## VMo3S8 (P-6m2) with the pressure varied to match a required mean nearest-neighbour distance

The exercise asked at which pressure the mean nearest-neighbour distance of VMo3S8 (P-6m2) reached 2.3830 Å, within 0.0008 Å. Calculations with rev-vdW-DF2 in VASP 6.6.1 were used to answer it. Runs could be carried out only at 0, 1.5, 3 and 4.5 GPa, so the search was restricted to these settings.

At 0 GPa, the first calculation gave 2.3944 Å. At this stage the value was too high. It is known that pressure usually brings the atoms closer together. The search therefore continued with 3 GPa, and the result was 2.3829 Å. The value was within the tolerance of the target, which ended the search.